Among 8 films with (110) faces, one with an ionisation energy of 4.44 eV is sought. The tolerance is 0.06 eV. Calculations use PBE+D3(BJ) in GPAW and cover one candidate per run. Each crystal structure was first relaxed with LDA. The present values were calculated afterwards. The band gap of each candidate is known from earlier calculations. The values are listed below.

| candidate | crystal structure | film | band gap (eV) |
|---|---|---|---|
| MgO(110) | – | 8 Å, Mg at the surface | 2.84 |
| SiO2(110) | rutile | 5.9 Å | 4.16 |
| Si2N2O(110) | Cmc2_1 | 4.7 Å | 3.49 |
| BeSe(110) | zinc blende | 5.4 Å | 3.68 |
| ZnSnP2(110) | I-42d | 7.9 Å | 0.65 |
| GaSb(110) | zinc blende | 10.7 Å | 0.49 |
| SiS2(110) | I-42d | 13.3 Å | 2.36 |
| Mg3Cd2O5(110) | – | 8 Å, Cd at the surface | 0.92 |

Among films with (110) faces, a larger band gap mostly goes with a higher ionisation energy. Earlier results show this. The search uses it as a guide.

SiS2(110) is calculated first. It gives 6.67 eV.

Since the value is too high, GaSb(110) follows. Its band gap of 0.49 eV is smaller. The calculation gives 4.47 eV.

This is the crystal looked for. The search concludes.